The task is to find the thickness of a film with (10-10) faces at which the ionisation energy of InAs (wurtzite) reaches 4.76 eV, within 0.01 eV. This is answered by calculations with RPBE in GPAW 26.7.0. All calculations use crystal structures that had previously been relaxed with PBE. Only the settings 3.8, 7.6, 11.3 and 15.1 Å are available for the runs.

Starting at 15.1 Å, the calculation gives 4.68 eV. The first run, at the extreme setting, gave a value that was too low, which leaves only one direction open. The run at 11.3 Å comes next and yields 4.70 eV. The last step went in the right direction but not far enough, so the next run is made further on, at 7.6 Å. It gives 4.76 eV. This result is acceptable within the tolerance, which ends the search.